### Looking through crystals that contain thorium for a crystal of the right longitudinal speed of sound

The task is to pick, from 11 crystals that contain thorium, a crystal whose longitudinal speed of sound is 4.396 km/s, within 0.080 km/s. The longitudinal speed of sound is computed with PBEsol in the unnamed code, one candidate after another. Earlier calculations give the mean nearest-neighbour distance for every candidate, listed below.

| candidate | mean nearest-neighbour distance (Å) |
|---|---|
| ThSc (P4/mmm) | 3.35 |
| Th3Sc (Cu3Au type) | 3.45 |
| ThPd2Ge2 (I4/mmm) | 2.63 |
| Th2InH4 (I4/mcm) | 2.21 |
| ThLa3Zn2 (Fmm2) | 3.01 |
| ThTiB4 (Cmmm) | 2.06 |
| ThPd (Pnma) | 2.95 |
| Th2BiN2 (I4/mmm) | 2.59 |
| ThHf2O6 (C2/m) | 2.05 |
| ThPdSn (half-Heusler) | 2.91 |
| ThIr2 (cubic Laves) | 2.85 |

To choose the next candidate, it helps that for crystals that contain thorium a larger mean nearest-neighbour distance has mostly gone with a lower longitudinal speed of sound in earlier results.

1. The first candidate is ThTiB4, with a longitudinal speed of sound of 7.575 km/s.
2. Since the result is too high, I moved to a crystal with a larger mean nearest-neighbour distance, namely ThSc (3.35 Å), which gives 3.400 km/s.
3. From a straight line through the two most recent results, the target should sit at a mean nearest-neighbour distance of about 3.04 Å. The best match left is ThLa3Zn2 at 3.01 Å, giving 3.092 km/s.
4. ThLa3Zn2 does not follow the rule of thumb: its result is further from the target. So other factors besides the mean nearest-neighbour distance play a role. Since the result is too low, I moved to a crystal with a smaller mean nearest-neighbour distance, namely Th2BiN2 (2.59 Å), which gives 3.546 km/s.
5. Since the result is too low, I moved to a crystal with a smaller mean nearest-neighbour distance, namely Th2InH4 (2.21 Å), which gives 4.366 km/s.

That is within tolerance, so this crystal is the answer to the search.